Which of 13 crystals of space group C2 has a formation energy of -1.160 eV/atom, to within 0.100 eV/atom? Each candidate is calculated in turn with PBEsol in VASP 6.6.1. The candidates and their volume per atom, taken from earlier calculations, are shown below.

\begin{tabular}{lr}
\hline
candidate & volume per atom (Å³) \\
\hline
Y2Sc4AlIn3N10 & 12.0 \\
LaY3Te4O4 & 20.9 \\
CsRb3O4 & 22.7 \\
Mg3ZnTe2Se2 & 28.4 \\
MgZn5O6 & 11.8 \\
ZrSnSe2S2 & 29.2 \\
Al6SbAs2P3 & 22.6 \\
In2CdSe2S2 & 26.7 \\
KLiMn3O6 & 11.6 \\
CuAg5As2S8 & 21.1 \\
ScInSi2O7 & 11.8 \\
AlGa2In3P6 & 22.7 \\
LuYSi2O7 & 12.6 \\
\hline
\end{tabular}

For crystals of space group C2, previous results suggest that the formation energy is mostly higher when the volume per atom is larger, and the candidates are chosen with this in mind.

The first calculation, for Mg3ZnTe2Se2, gives a formation energy of -0.878 eV/atom.

The value is above the target. The next candidate has a smaller volume per atom: In2CdSe2S2, at 26.7 Å³, which gives -0.559 eV/atom.

In2CdSe2S2 goes against the expected trend, moving the result away from the target. Other factors besides the volume per atom must matter. As the result is too high, the search moves to a smaller volume per atom, choosing CsRb3O4 (22.7 Å³). This gives -1.097 eV/atom.

That matches the target of -1.160 eV/atom, and the search stops after three runs.